Tuning the minimum optical phonon frequency of WMoTe4 (P-6m2) by pressure

For WMoTe4 (P-6m2), the question was at which pressure its minimum optical phonon frequency would equal 33.1 cm⁻¹, to within 0.7 cm⁻¹. Runs with rev-vdW-DF2 in Quantum ESPRESSO were made to answer it. Runs could be performed only at 0, 1.5, 3, 4.5 and 6 GPa.

The search began at 0 GPa, which gave 24.2 cm⁻¹. Since the first run was at the limit of the range and gave too low a value, every remaining candidate lay on one side of it. The following run used 3 GPa and returned 33.1 cm⁻¹. This met the target within the tolerance, which concluded the search.